Calculations with GFN1-xTB in tblite 0.8.0 were run on 8 crystals of space group P6_3mc, one at a time, to find one whose elastic constant C12 reached 81.63 GPa within 2.00 GPa.

For each candidate the mean nearest-neighbour distance had been calculated before. The table gives these values.

```
candidate  mean nearest-neighbour distance (Å)
Ga2InAs3                                 2.486
Ga2InP3                                  2.449
SiSn                                     2.613
B4P3N                                    1.755
WSeS                                     2.454
Ga4SbAs3                                 2.521
Al3As2P                                  2.394
SiGe                                     2.466
```

Among crystals of space group P6_3mc, a larger mean nearest-neighbour distance had mostly gone with a lower elastic constant C12 in earlier results. The search was steered by this. Run 1 was on Ga2InAs3. The elastic constant C12 came to 43.14 GPa. Since the value was too low, the next candidate needed a smaller mean nearest-neighbour distance. B4P3N, at 1.755 Å, was run and gave 97.01 GPa. Since the value was too high, the next candidate needed a larger mean nearest-neighbour distance. Al3As2P, at 2.394 Å, was run and gave 52.95 GPa. Stopped the search after three runs. The results and the search rule placed the mean nearest-neighbour distance of the wanted crystal between 1.755 Å and 2.394 Å. No remaining candidate had a mean nearest-neighbour distance in that range. The closest was B4P3N, with 97.01 GPa.